# The biaxial strain in the (001) plane at which ReMo2 (Fmmm) attains a chosen density

For ReMo2 (Fmmm), we searched for the biaxial strain in the (001) plane that brings the density to 13.76 g/cm³, allowing a deviation of 0.03 g/cm³, using PBEsol as implemented in Quantum ESPRESSO. Runs are available at -2, -1, 0, +1 and +2 % and at no other settings.

Beginning at -1 %, we find 14.05 g/cm³. The value so far is too high. Since stretching a crystal usually lowers its density, the next run moved to +1 %, which gave 13.76 g/cm³. This is close enough to 13.76 g/cm³ to satisfy the tolerance, and the search stops at this point.